**Locating a target density for Al3InAs4 (P2/m) by scanning the pressure**

This work finds, by r2SCAN calculations with VASP 6.6.1, the pressure for which the density of Al3InAs4 (P2/m) equals 5.701 g/cm³ to within 0.020 g/cm³. Runs are available at 0, 2.5, 5 and 7.5 GPa and at no intermediate values.

A first calculation at 0 GPa returns 5.282 g/cm³.

The value so far is too low. Since pressure raises the density, the next run uses 2.5 GPa and gives 5.432 g/cm³.

A straight line through the last two runs reaches the target near 7.0 GPa. The nearest available setting, 7.5 GPa, gives 5.693 g/cm³.

This lies within the tolerance of the target, so the search ends after three runs.